## Biaxial strain in the (100) plane and the density of HfNb7C2N6 (Pmm2)

The question addressed here is at which biaxial strain in the (100) plane the density of HfNb7C2N6 (Pmm2) comes to 8.98 g/cm³, allowing a deviation of 0.03 g/cm³. Calculations with PBE, run in VASP, are used to answer it. Runs can be carried out at -3.6, -2.4, -1.2 and 0 % and at no other settings.

Starting at 0 %, the value obtained is 8.80 g/cm³. The result up to here was too low. Given that stretching a crystal usually lowers its density, the appropriate next setting was -1.2 %, and it gave 8.98 g/cm³. The result falls within the tolerance around the target 8.98 g/cm³, which ended the search after two runs.